# Finding the biaxial strain in the (001) plane at which Nb2Pd3Se8 (Pbam) reaches a target volume per atom

We want the biaxial strain in the (001) plane at which Nb2Pd3Se8 (Pbam) has a volume per atom of 23.0 Å³. A tolerance of 0.1 Å³ is allowed. The runs use PET-MAD-S 1.6 in UPET. Only -2, -1, 0, +1 and +2 % can be used as settings.

The search begins at -1 %, where the value is 23.3 Å³.

So far the value is too high. Physics helps here: stretching a crystal usually gives it more volume. The next run therefore uses -2 % and gives 23.0 Å³. This meets the target of 23.0 Å³. The search took two runs.